The question addressed here is what biaxial strain in the (001) plane gives Mo6PbSe4S4 (P-1) a volume per atom of 20.59 Å³, to within 0.02 Å³. Each step is a calculation with PBE, carried out in VASP 6.6.1. The available settings are limited to -0.5, 0, +0.5 and +1 %.

A first calculation at +0.5 % returns 20.71 Å³. The current value is too high, and stretching a crystal usually gives it more volume. The search therefore continued with -0.5 %, which produced 20.47 Å³. Drawing a straight line through the last two results puts the target near 0.00 %. At 0 %, the nearest setting available, the value is 20.59 Å³. The value is accepted, being within the tolerance, and the search ends.